Search over 10 crystals that contain zinc for a minimum direct gap of 0.6 eV, within 0.1 eV. Method: PBE. Program: VASP 6.6.1. One candidate per run.

The mean nearest-neighbour distance of each candidate is known from earlier calculations. The table lists them.

```
candidate    structure  mean nearest-neighbour distance (Å)
ZnIn2S4            I-4                                2.411
ZnCdTeSe          P3m1                                2.586
ZnCdH4            Cmmm                                1.870
MgZnPb6Se8        P2/m                                2.976
MgZn5S6           P3m1                                2.364
Mg3Zn5S8            Pm                                2.365
ZnCd3Te3Se         R3m                                2.718
Zn3Cd5Se8           Cm                                2.560
MgZn4O5             Cm                                1.994
ZnCd3Te2Se2         Cm                                2.645
```

For crystals that contain zinc, earlier results indicate that the minimum direct gap is mostly smaller where the mean nearest-neighbour distance is larger. The search uses this to decide which candidate to try.

Starting with ZnIn2S4 gives a minimum direct gap of 1.6 eV.

Above the target. A larger mean nearest-neighbour distance is needed, so MgZnPb6Se8 comes next, with 2.976 Å. Its result is 0.3 eV.

A straight line through the last two results puts the target at a mean nearest-neighbour distance of about 2.846 Å. Of the candidates left, ZnCd3Te3Se comes nearest, with 2.718 Å. It gives 0.4 eV.

Below the target. A smaller mean nearest-neighbour distance is needed, so ZnCd3Te2Se2 comes next, with 2.645 Å. Its result is 0.4 eV.

Too low. Next is a crystal with a smaller mean nearest-neighbour distance, Zn3Cd5Se8 at 2.560 Å. Result: 0.6 eV.

This crystal meets the target. Done.